**Finding the biaxial strain in the (010) plane that gives TiAlCoMo (Pmmm) a chosen in-plane stress**

We want the biaxial strain in the (010) plane at which TiAlCoMo (Pmmm) has an in-plane stress of 4.29 GPa, with a tolerance of 0.90 GPa. Each run is a PBE calculation in VASP. For this question, the set of allowed settings is fixed: -3, -1.5, +1.5 and +3 %.

The first run, at −3 %, gives −9.63 GPa. At this point the result is too low. It is known that more stretching needs more tensile stress. Applying this, the next setting is +1.5 %, and the run gives 4.02 GPa. The result meets the target of 4.29 GPa within the tolerance. The search stops here.